Finding a crystal with the wanted lattice parameter a among crystals of space group P-4m2 that contain phosphorus

Which of 15 crystals of space group P-4m2 that contain phosphorus has a lattice parameter a of 4.168 Å, within 0.009 Å? We calculate the lattice parameter a one candidate at a time with GFN1-xTB in tblite 0.8.0. Below, each candidate comes with its known mean atomic mass.

| candidate | mean atomic mass (u) |
|---|---|
| Ga4AsP3 | 55.8 |
| Al3InP4 | 40.0 |
| GaAlP2 | 39.7 |
| GaInP2 | 61.6 |
| Al3Ga3As4P2 | 54.3 |
| AlGaAsP | 50.7 |
| GaIn3P4 | 67.3 |
| AlInP2 | 50.9 |
| Al6AsP5 | 32.6 |
| In4AsP3 | 78.4 |
| Al4AsP3 | 34.5 |
| AlIn3P4 | 61.9 |
| Al2Ga2As3P | 56.1 |
| AlGa2SbP4 | 51.5 |
| AlGaIn2P4 | 56.3 |

Earlier results for crystals of space group P-4m2 that contain phosphorus show that those with a higher mean atomic mass mostly have a larger lattice parameter a. We use this to guide the choice.

We start with AlInP2, which gives 4.078 Å.

Too low, so we pick AlIn3P4, with a higher mean atomic mass of 61.9 u, and get 4.167 Å.

That makes this crystal the one we want, and we stop here.